Among 12 crystals that contain germanium, the aim was a minimum direct gap of 2.249 eV to within 0.090 eV. Each candidate was calculated in turn with HSE06 in the unnamed code. The geometries used here came from an earlier relaxation with rVV10. The mean atomic mass was already known for each candidate and is listed below.

| candidate | mean atomic mass (u) |
|---|---|
| GeSe2 (I-42d) | 77 |
| GeSnSb4Te8 (R-3m) | 121 |
| GeBi2Te4 (R-3m) | 143 |
| MgGeO2 (P4/nmm) | 32 |
| GeSnO2 (P4mm) | 56 |
| Ge2Sb2Te5 (P-3m1) | 114 |
| MgGe2Br6 (P-3m1) | 72 |
| HfTiGe2Te8 (Cm) | 116 |
| Y2Ge2Te5 (P-3m1) | 107 |
| Sc2Ge2Te5 (P-3m1) | 97 |
| GeSnTeSe (R3m) | 99 |
| GeSe (Pnma) | 76 |

The choice was guided by earlier results for crystals that contain germanium: a higher mean atomic mass mostly went with a smaller minimum direct gap.

First, GeSnSb4Te8 was calculated and gave 0.485 eV. The value fell short of the target, so we moved to a lower mean atomic mass and took GeSnO2 (56 u), which gave 2.771 eV. The linear estimate pointed to a mean atomic mass of about 71 u. Among the remaining candidates, MgGe2Br6 was nearest with 72 u, and it gave 3.126 eV. The step to MgGe2Br6 led away from the target, against expectation, so the mean atomic mass did not tell the whole story. The search continued. To bring the value down, we picked GeSnTeSe, with a higher mean atomic mass of 99 u, and obtained 0.778 eV. From a straight line through the two latest results, the target lay near a mean atomic mass of 82 u. We took GeSe2, at 77 u, and obtained 2.230 eV. This was the crystal the search had been looking for, found after five runs.